Setting the band gap of Si3Ge (P3m1) through the choice of strain along [0001] under uniaxial stress

At which strain along [0001] under uniaxial stress does the band gap of Si3Ge (P3m1) reach 0.797 eV, within 0.004 eV? G0W0@PBE calculations in ABINIT 10.8.3 answer this. Relaxation of the structures had been done earlier, with r2SCAN. Only -1.5, -1, -0.5 and 0 % are available as settings for the runs.

Starting point: 0 %, giving 0.847 eV. Since the first run, at an extreme setting, came out too high, the search can only move in one direction. -0.5 % is next and yields 0.822 eV. A linear estimate based on the last two runs gives about -1.00 %. The closest setting available is -1 %, with 0.795 eV. After three runs, the search ends at -1 % with 0.795 eV, which meets the target of 0.797 eV.